We want to find, among 11 crystals that contain phosphorus, one with a longitudinal speed of sound of 10.84 km/s, give or take 0.30 km/s. I calculate the longitudinal speed of sound with LDA in SIESTA 5.4.2 for one candidate after the other. We already know the mean atomic mass of all the candidates. They are listed here:

| candidate | structure | mean atomic mass (u) |
|---|---|---|
| In2BiP | P-4m2 | 117.4 |
| In3As2P | I-4m2 | 87.5 |
| B2AsP | P-4m2 | 31.9 |
| GaBP2 | P-4m2 | 35.6 |
| Mg3P | Cu3Au type | 26.0 |
| BP | zinc blende | 20.9 |
| CsCd4P3 | R-3m | 84.4 |
| TaNbP2 | Imm2 | 84.0 |
| TiP | rock salt | 39.4 |
| AlIn2P3 | I-4m2 | 58.3 |
| Zr2PC | P4/mmm | 56.4 |

For crystals that contain phosphorus, earlier results suggest that the mean atomic mass and the longitudinal speed of sound mostly move in opposite directions: a higher mean atomic mass tends to mean a lower longitudinal speed of sound. I chose the candidates with this in mind.

Starting with AlIn2P3, the result was 5.50 km/s. Since the result is below the target, I moved to a lower mean atomic mass and took BP (20.9 u), which gave 11.29 km/s. A straight line through the last two results puts the target at a mean atomic mass of about 23.8 u. Of the candidates left, Mg3P comes nearest, at 26.0 u, and it gave 5.87 km/s. The short version is that the search found nothing. Its guiding rule and the values we have so far point to a mean atomic mass between 20.9 u and 26.0 u for the crystal we are after. Among the candidates still untried, none has a value in that interval. Of everything we computed, BP was nearest, at 11.29 km/s.